Using PBEsol in GPAW, we look for the strain along [100] under uniaxial stress that gives BaRh2As2 (I4/mmm) a volume per atom of 20.814 Å³, within 0.010 Å³. Only a discrete set of settings can be examined here, namely -1, 0, +1 and +2 %.

The search starts at 0 %, where the calculation gives 20.872 Å³. The value so far is too high. Since stretching a crystal usually gives it more volume, the next setting lies on the side that corrects this, and it is -1 %. It gives 20.809 Å³. The result meets the target of 20.814 Å³ within the tolerance, which ends the search after two runs.